What we set out to find was the strain along [111] under uniaxial stress that brought the uniaxial stress of Si (diamond) to 3.04 GPa within 0.30 GPa, using PBE+D2 calculations in ABINIT. Only the settings -1.6, -0.8, +0.8 and +1.6 % are admissible for the calculations.

To begin with we ran at -1.6 %, and the result was -3.00 GPa. Since more stretching needs more tensile stress, and our value was too low, we went to +0.8 % next. It came out at 1.48 GPa. Going by a straight line through the two latest results, the target sat at roughly +1.64 %. The closest setting on offer was +1.6 %, which came out at 2.93 GPa. This was close enough to 3.04 GPa, so no further runs were needed.